Which of 11 crystals that contain niobium has a density of 6.6 g/cm³, within 0.1 g/cm³? The density is calculated with PET-OMat-S in UPET, one candidate at a time.

For each candidate, the mean atomic mass is known in advance. It is listed here.

```
candidate	mean atomic mass (u)
NbNiGe (P6_3mc)	75
TiTa2Nb2N5 (P-6m2)	67
NbCo (CsCl type)	76
Nb3CS2 (P-3m1)	59
TiNbAl2Ru4 (R-3m)	75
TiNbGe4 (Amm2)	72
Nb3WO8 (Pmmm)	49
TaNbS5 (Imma)	62
Nb2CoNi (Pmmm)	76
Nb3Al5 (P4/mmm)	52
ZrNbSi2 (Immm)	60
```

We can be guided by a trend seen before in crystals that contain niobium: those with a higher mean atomic mass mostly have a higher density.

Our first choice is TiNbGe4, which gives 7.2 g/cm³. We are above the target, so we move to TiTa2Nb2N5, with a lower mean atomic mass of 67 u. Its result is 10.2 g/cm³. Here the guide fails, since TiTa2Nb2N5 moved away from the target. The mean atomic mass is only part of the story, so we keep searching. We are above the target, so we move to Nb3WO8, with a lower mean atomic mass of 49 u. Its result is 6.6 g/cm³. That matches the target of 6.6 g/cm³, and the search is complete.